The aim of this search is to find the strain along [0001] under uniaxial stress at which the band gap of InP (wurtzite) reaches 0.54 eV, within 0.02 eV. Each run is a PBEsol calculation in GPAW 26.7.0. Calculations are possible at 0, +1.5, +3 and +4.5 %. Settings in between these values are not covered.

At 0 %, the first calculation gives 0.66 eV. The first run used the setting at one end of the available range, and its result was too high. Only settings on one side of it remain, so the next run uses +3 %, which gives 0.42 eV.

A linear estimate from the last two results places the target near +1.5 %. The next run is therefore at +1.5 %, the closest setting available, and it gives 0.54 eV. That is close enough to the target of 0.54 eV, and the search stops after three runs.